**Target uniaxial stress for Sn4Se3S5 (Cm): search over strain along [010] under uniaxial stress**

The strain along [010] under uniaxial stress is sought at which Sn4Se3S5 (Cm) has a uniaxial stress of 2.70 GPa, to within 0.30 GPa. The uniaxial stress is calculated with PBE+D3(BJ) using VASP. Calculations are available only at the following settings: -3, -1.5, +1.5 and +3 %.

The first run, at -3 %, gives -3.48 GPa. It is known that more stretching needs more tensile stress. As the value was too low, the search moved to +1.5 %, and the result was 1.46 GPa. Linear estimation from the last two runs places the target near +2.6 %. The closest available setting, +3 %, gives 2.74 GPa. The deviation from the target is within the tolerance. The search therefore ends.